### Crystals that contain selenium: locating a target band gap

The task is to find a crystal with a band gap of 0.64 eV, within 0.03 eV, among 15 crystals that contain selenium. The band gap of each candidate is computed separately with PBE+D3 in SIESTA. Before the calculations, each structure was relaxed using PBE+D3(BJ).

Each candidate's mean atomic mass, known in advance, is given below.

| candidate | structure | mean atomic mass (u) |
|---|---|---|
| Sb2Se3 | Pnma | 96.1 |
| Bi2Sb2Se5S | Pm | 108.8 |
| InSe | P6_3/mmc | 96.9 |
| GaIn3TeSe2S | P31m | 91.5 |
| Bi5SbTe5Se4 | Cm | 141.4 |
| Bi2Se3 | R-3m | 131.0 |
| Ga6In2Se5S3 | P3m1 | 71.2 |
| Hg3SeS2 | C2 | 124.1 |
| GaInSeS | P3m1 | 73.9 |
| Ga3In9TeSe6S5 | P31m | 83.5 |
| Ga3In3Se4S2 | Cm | 77.8 |
| Bi2Sb2Te3Se2S | Pm | 123.4 |
| Ga3InSe4 | P3m1 | 80.0 |
| MgSbSe3 | R-3 | 76.6 |
| GaSe | P6_3/mmc | 74.3 |

In earlier results for crystals that contain selenium, crystals with a higher mean atomic mass mostly have a smaller band gap. This rule, which applies to crystals that contain selenium, directs the search.

A first calculation, for Ga3InSe4, yields a band gap of 0.59 eV.

This is too low, so a crystal with a lower mean atomic mass is tried next: MgSbSe3, whose mean atomic mass is 76.6 u. It gives 0.86 eV.

The value exceeds the target, so the choice moves to a higher mean atomic mass. Ga3In3Se4S2 (77.8 u) gives 0.65 eV.

This crystal is the one sought, and the search ends.